Among 14 crystals that contain oxygen, we looked for a crystal with a density of 7.44 g/cm³, within 0.10 g/cm³. Each candidate was calculated separately with PET-OMAD-S+D3(BJ) in UPET.

For all candidates, the mean atomic mass was available in advance, as listed in the following table.

| candidate | structure | mean atomic mass (u) |
|---|---|---|
| KNbO3 | P4mm | 36.00 |
| Sr2HfTiO6 | Amm2 | 49.76 |
| HfTi3O8 | P2 | 37.51 |
| KSrHfBiO6 | F-43m | 61.02 |
| MgZnO2 | Cm | 30.42 |
| Ga3InO6 | R3 | 42.00 |
| YTaO4 | P2/c | 55.64 |
| GaHO2 | Pnma | 25.68 |
| HfSiO4 | I4_1md | 45.10 |
| Li3ClO | Pm-3m | 14.45 |
| La2Zr2O7 | Fd-3m | 52.02 |
| TaAlO4 | C2/m | 45.32 |
| Zr3N2O3 | Cmc2_1 | 43.71 |
| ZrHf2TiO8 | Amm2 | 52.01 |

Earlier results for crystals that contain oxygen showed that those with a higher mean atomic mass mostly had a higher density, and this guided the choice of candidates.

We started with La2Zr2O7, which gave 6.13 g/cm³.

Because the last result was too low, KSrHfBiO6, with a higher mean atomic mass of 61.02 u, was calculated next and gave 7.35 g/cm³.

This crystal met the requirement, and no further candidates were checked.